Finding the shear strain between [110] and [001] that gives TiN (rock salt) a set Fermi velocity

We calculate the Fermi velocity of TiN (rock salt) with PBE in Quantum ESPRESSO at several values of the shear strain between [110] and [001] until it equals 6.932 ×10⁵ m/s within 0.006 ×10⁵ m/s. The calculations can be run at 0, +1.8, +3.6 and +5.4 % and at no other setting.

The run at 0 % comes out at 7.045 ×10⁵ m/s.
Since the first run, at an end setting, already gave a value that is too high, only one side is left. Next: +1.8 %, giving 7.002 ×10⁵ m/s.
A straight line through the last two runs reaches the target near +4.7 %. The nearest available setting, +5.4 %, gives 6.931 ×10⁵ m/s.
The target of 6.932 ×10⁵ m/s is met within the tolerance, and the search stops here.